### Minimum direct gap across crystals that contain boron: locating a wanted value

Our target is a minimum direct gap of 1.6 eV, with a tolerance of 0.1 eV, somewhere among 15 crystals that contain boron. We calculate the candidates one by one with LDA in GPAW. We did not relax the structures with the same method: that step was done with PBE+D3(BJ). For every candidate, the mean atomic mass is known beforehand and given below.

```
candidate  structure  mean atomic mass (u)
AlB5P6          Amm2                  22.2
AlB3P4          Imm2                  22.9
GaB3PN3         Pmm2                  21.9
GaB3P2N2        Pmm2                  24.0
AlGa3B2N6      P-6m2                  28.5
NaBH4O4       P2_1/c                  10.2
InB3PN3         Pmm2                  27.5
GaB3P2N2        Imm2                  24.0
AlBN2          P-3m1                  16.5
AlGa2B3P6       Amm2                  32.1
Al2GaBN4        Pmm2                  23.8
AlB3As4        P-6m2                  44.9
AlB3P4         P-6m2                  22.9
AlB3PN3         Pmm2                  16.6
CdB2I8         P-3m1                 104.5
```

For crystals that contain boron, earlier results suggest that the minimum direct gap is mostly smaller when the mean atomic mass is higher. The choice of candidates follows this trend. Our first calculation, for AlB3As4, gives a minimum direct gap of 0.4 eV. The target lies above this result, so the search continues with AlB5P6, which has a lower mean atomic mass of 22.2 u. It yields 0.8 eV. The result is below the target. We move to a crystal with a lower mean atomic mass, AlBN2 at 16.5 u, and obtain 2.1 eV. A linear estimate based on the last two results points to a mean atomic mass of about 18.7 u. The nearest candidate still available is AlB3PN3, with 16.6 u. It gives 1.6 eV. That settles it after four runs: this crystal is the one we were looking for.